Which of 13 crystals that contain hafnium has a mean nearest-neighbour distance of 1.8896 Å within 0.0300 Å? To answer this, candidates were calculated one after another using PBEsol as implemented in Quantum ESPRESSO.

The following table gives the known mean atomic mass for every candidate.

```
candidate	structure	mean atomic mass (u)
Hf2NbFeO8	Cmm2	53
HfTi2N3	I4/mmm	53
Zr4Hf3C2N5	I4mm	71
Hf2TiGeO8	Cm	50
HfRhSiP	P4/nmm	85
Zr3HfTiN5	Cm	57
HfPd	CsCl type	142
HfTaMoC3	P3m1	82
HfSn3O8	Pmmm	55
Hf2NbCN2	Immm	82
Hf3Ti2Ge3	P6_3/mcm	106
Hf3TaC4	P-43m	96
ZrHf2Nb2N5	R3m	70
```

Among crystals that contain hafnium, a higher mean atomic mass has in earlier results mostly gone with a larger mean nearest-neighbour distance. The selection of candidates was guided accordingly.

Starting with HfRhSiP, the calculated mean nearest-neighbour distance is 2.5391 Å. As the result exceeds the target, we turned to Hf2TiGeO8, whose mean atomic mass is lower (50 u). The calculated value is 1.8995 Å. The search thus ends with this crystal, whose value agrees with the target of 1.8896 Å within the tolerance.